This workflow searches 10 chlorine-doped crystals for a change in volume per atom of 3.1 %, accepting results within 0.1 %. Each candidate is calculated in turn with PET-OMat-S in UPET.

For reference, the table below lists the distance to the site's neighbours of every candidate, taken from earlier calculations.

| candidate | crystal structure | defect | mean distance to neighbours (Å) |
|---|---|---|---|
| ZnCd5Se2S4 | Cm | Cl-doped, cell of 24 atoms | 2.81 |
| PbSnS2 | Pmmm | Cl-doped, cell of 24 atoms | 3.13 |
| WC | WC type | Cl-doped, cell of 36 atoms | 2.32 |
| BaLa2PdO5 | P4/mbm | Cl-doped, cell of 36 atoms | 2.27 |
| Cd4TeS3 | P3m1 | Cl-doped, cell of 32 atoms | 2.89 |
| BaTiH2Se2 | Pmm2 | Cl-doped, cell of 24 atoms | 2.94 |
| BaSr2Ti3O9 | P-3m1 | Cl-doped, cell of 30 atoms | 2.44 |
| ZrTiCN | P4mm | Cl-doped, cell of 32 atoms | 2.48 |
| AgHF2 | R-3m | Cl-doped, cell of 32 atoms | 1.76 |
| ZrHf7CN7 | Cm | Cl-doped, cell of 32 atoms | 2.49 |

Among chlorine-doped crystals, a larger distance to the site's neighbours has mostly gone with a smaller change in volume per atom in earlier results. The search uses this to decide which candidate to try.

1. For the first candidate, Cl-doped PbSnS2, the result is 2.4 %.
2. The result lies below the target. We therefore move to a smaller distance to the site's neighbours and try Cl-doped BaTiH2Se2 (2.94 Å), which gives 0.2 %.
3. Unexpectedly, Cl-doped BaTiH2Se2 moves the result away from the target, indicating that more than the distance to the site's neighbours is at work. Further candidates are therefore calculated. Since the value is too low, Cl-doped AgHF2 is tried next because of its smaller distance to the site's neighbours of 1.76 Å. Its result is 3.6 %.
4. Since the value is too high, Cl-doped BaLa2PdO5 is tried next because of its larger distance to the site's neighbours of 2.27 Å. Its result is 3.1 %.

At 3.1 %, the value for Cl-doped BaLa2PdO5 is within tolerance, completing the search after four runs.